Here the search runs over 16 crystals of space group Pmm2. The aim is a density of 11.917 g/cm³, within 0.300 g/cm³, and each candidate is calculated separately with PBE in VASP 6.6.1. The mean atomic mass is already known for all candidates. It is listed in the following table.

```
candidate      mean atomic mass (u)
Si5Sn3                        62.07
In4CuAg3                     105.80
GaIn3Sb3As                   106.80
Zr2TiNbSi4                    54.45
BaTiTe2H2                     73.74
Nb2CuIr                      110.39
TaReMo2P4                     85.37
MgZnHg2Te2Se2                113.00
Pt2SiGe                      122.72
PdIrSi2                       88.70
Mg2Hg2Te3Se                  113.95
Ba2TiSnSe6                    91.51
Zn3Pt3Sn2                    127.35
ZrPd6Mo                      103.21
ScTi2TlS6                     53.74
NbSnPb2O6                     72.20
```

Within crystals of space group Pmm2, earlier results show a higher mean atomic mass mostly paired with a higher density, and this is what guides the choice here.

First we calculate Zr2TiNbSi4, which gives 5.419 g/cm³.

To bring the value up, we move to a higher mean atomic mass and take In4CuAg3, at 105.80 u. The calculation gives 8.246 g/cm³.

The value falls short, so we pick Zn3Pt3Sn2, whose mean atomic mass is higher at 127.35 u. It yields 11.822 g/cm³.

This crystal satisfies the search, which ends here after three runs.